# Finding a crystal with a set defect formation energy among point defects in crystals that contain oxygen

Candidates: 12 point defects in crystals that contain oxygen. Target defect formation energy: 3.5 eV, within 0.4 eV. Method: PBEsol in VASP, one candidate at a time. Earlier calculations supply the outward shift of the neighbours for each candidate. The table below gives them.

| candidate | crystal structure | defect | mean outward shift of neighbours (Å) |
|---|---|---|---|
| La2O3 | Ia-3 | La vacancy (site 1 of 2), cell of 39 atoms | 0.420 |
| Si2GeO6 | C2 | Ge-on-Si antisite, cell of 36 atoms | 0.113 |
| ScInO3 | R32 | Sc-on-In antisite, cell of 40 atoms | −0.053 |
| ZrHf3O8 | P1 | Hf vacancy (site 1 of 3), cell of 35 atoms | 0.202 |
| Mg2Zn3O5 | Imm2 | O vacancy (site 1 of 3), cell of 29 atoms | −0.096 |
| Na2AlGaO4 | C2/m | Ga-on-Al antisite, cell of 32 atoms | 0.059 |
| Li3ClO | Pm-3m | O vacancy, cell of 39 atoms | 0.065 |
| SrTiO3 | I4/mcm | O vacancy (6-fold site), cell of 39 atoms | 0.139 |
| Si3SnO8 | Cmmm | O vacancy (next to 2 Si and 1 Sn), cell of 23 atoms | −0.090 |
| Ta2NbSbO10 | Cm | O vacancy (site 5 of 8), cell of 27 atoms | −0.002 |
| La2LuY3O9 | P3m1 | Y vacancy (site 3 of 3), cell of 44 atoms | 0.265 |
| Mg3CdO4 | Pm | Cd vacancy, cell of 31 atoms | 0.145 |

The choice is guided by earlier results for point defects in crystals that contain oxygen. There, a larger outward shift of the neighbours usually means a higher defect formation energy.

First up: the O vacancy in Ta2NbSbO10, with a calculated defect formation energy of 2.1 eV. Too low. The Ga-on-Al antisite in Na2AlGaO4, with a larger outward shift of the neighbours of 0.059 Å, comes next. It yields 2.8 eV. Linear estimate for the outward shift of the neighbours: about 0.120 Å. Nearest remaining candidate: the Ge-on-Si antisite in Si2GeO6, at 0.113 Å. Result: 3.6 eV. This crystal meets the target of 3.5 eV. The search stops.